The aim was to find which of 13 crystals of 5 elements had a density of 3.190 g/cm³, within 0.200 g/cm³. The density was calculated for one candidate at a time with MACE-MPA-0+D3(BJ) in MACE 0.3.16.

Each candidate's mean atomic mass was known beforehand, as listed here.

```
candidate	mean atomic mass (u)
Al2InSi3C3N3 (P31m)	27.59
Al2AsCNO (R-3m)	28.48
SrCaLi4Nb4O14 (Amm2)	31.29
La2Y2Sc3AlO12 (P-4)	40.47
Hg2GeSnAs3P (P1)	106.03
Na2LiC3N3O3 (Cm)	14.91
Zn2AlGa2InO8 (C2/m)	38.57
Zr3Hf3S2N6O (Cm)	64.89
LaTiAlPbO6 (F-43m)	51.70
GaIn5Sb3AsP2 (Pm)	95.50
WMoTe2SeS (P3m1)	107.67
Ti2Si2SN4O (Cm)	25.60
ZrHfTi2Pb4O12 (I4mm)	69.31
```

In earlier results for crystals of 5 elements, those with a higher mean atomic mass mostly also had a higher density, and this trend guided the search.

GaIn5Sb3AsP2 was taken as the first candidate. Its density was 5.353 g/cm³.

To bring the value down, a lower mean atomic mass was needed. Zr3Hf3S2N6O, with a mean atomic mass of 64.89 u, came next and gave 8.110 g/cm³.

Contrary to the rule of thumb, Zr3Hf3S2N6O took the value further from the target. The mean atomic mass alone did not decide the outcome, and the search went on. Being too high, this pointed to a crystal with a lower mean atomic mass. The choice was Na2LiC3N3O3, with 14.91 u, and it gave 1.835 g/cm³.

A linear estimate from the last two results placed the target near a mean atomic mass of 25.70 u. The closest remaining candidate was Ti2Si2SN4O, at 25.60 u, which gave 3.275 g/cm³.

With this, the crystal matching 3.190 g/cm³ had been found, after four runs.